**Adjusting the biaxial strain in the (001) plane to reach a required volume per atom of TiAlCo2 (P4/mmm)**

For TiAlCo2 (P4/mmm), the biaxial strain in the (001) plane is sought at which the volume per atom comes to 12.649 Å³ (within 0.010 Å³). Calculations with SevenNet-l3i5 in SevenNet 0.13.0 were used for this. Calculations can be carried out at -1, 0, +1 and +2 % only.

At 0 %, a value of 12.462 Å³ is obtained.

The value so far is too low. Since stretching a crystal usually gives it more volume, the next run uses +2 %, which gives 12.649 Å³. That lies within the tolerance, and no further runs were needed.